# A crystal with the wanted effective hole mass among crystals that contain indium

This entry follows a search through 12 crystals that contain indium for an effective hole mass of 0.31 mₑ, within 0.04 mₑ. Each candidate is calculated in turn with r2SCAN, using VASP. The minimum direct gap of every candidate is already known from earlier calculations:

| candidate | minimum direct gap (eV) |
|---|---|
| ScInO3 (P6_3/mmc) | 2.89 |
| Al3InP4 (P-4m2) | 1.90 |
| AlIn4P5 (R3m) | 1.39 |
| AlInCdTe2S2 (C2) | 1.59 |
| AlGa2InSb4 (Pmm2) | 0.53 |
| AlIn6As6P (Cm) | 0.46 |
| In5As2P3 (C2) | 0.64 |
| AlGaInAs3 (Imm2) | 0.96 |
| InPbI3 (Cmcm) | 2.27 |
| InAsS4 (I-4) | 2.68 |
| Sc5In3N8 (P3m1) | 1.25 |
| In4SeC2S (I-4) | 0.79 |

Among crystals that contain indium, a larger minimum direct gap has mostly gone with a larger effective hole mass in earlier results, and the search uses that as a guide.

1. The first candidate is AlIn6As6P, with an effective hole mass of 0.09 mₑ.
2. Since that is too low, we pick In4SeC2S, whose minimum direct gap is larger at 0.79 eV. Its result is 0.18 mₑ.
3. From the last two results, a straight line suggests a minimum direct gap of roughly 1.27 eV. We try Sc5In3N8 (1.25 eV), the nearest remaining, and get 0.31 mₑ.

That matches the target of 0.31 mₑ, so the search ends here.